We have 9 crystals that contain titanium and want the one whose volume per atom is 15.7 Å³, give or take 0.1 Å³. Using BEEF-vdW in VASP 6.6.1, we compute the volume per atom candidate by candidate.

We start from the known mean atomic mass of each candidate:

| candidate | mean atomic mass (u) |
|---|---|
| TiAl (P4/mmm) | 37.42 |
| TiO2 (rutile) | 26.62 |
| Ti3Te5Se (R3) | 95.62 |
| Ti3Pd2 (I4/mmm) | 71.29 |
| Ti3NiS6 (R-3) | 39.47 |
| TiAlWMo (P4mm) | 88.66 |
| Ti3Cu (Pm-3n) | 51.79 |
| TiSe (WC type) | 63.42 |
| Ti2CoRuSb2 (R3m) | 83.21 |

Earlier results give a guide for crystals that contain titanium: when the mean atomic mass is higher, the volume per atom is mostly larger as well. The first candidate is Ti3Te5Se, and its volume per atom comes out as 28.0 Å³. The value is too high. Going to a lower mean atomic mass, the next candidate is TiO2 at 26.62 u, giving 10.8 Å³. A straight line through the last two results puts the target at a mean atomic mass of about 46.28 u. Of those left, Ti3Cu comes nearest (51.79 u), and it gives 15.7 Å³. This is the crystal we were looking for, found after three runs.